The task is to find the thickness of a film with (110) faces at which the band gap of Mg2C (antifluorite) reaches 0.81 eV, within 0.05 eV. Calculations with r2SCAN in the unnamed code answer this. Calculations are available only at 3.8, 7.7, 11.5 and 15.3 Å.

The starting point is 15.3 Å. There the value is 0.93 eV. A value that is too high came from the first run. That run used a setting at the end of the range. The remaining candidates all lie on one side. 7.7 Å comes next. The result is 0.54 eV. The target lies between the results at 7.7 Å and 15.3 Å. The next run is at 11.5 Å, between the two. It gives 0.80 eV. At 11.5 Å the value of 0.80 eV lies close enough to 0.81 eV. The search stops after three runs.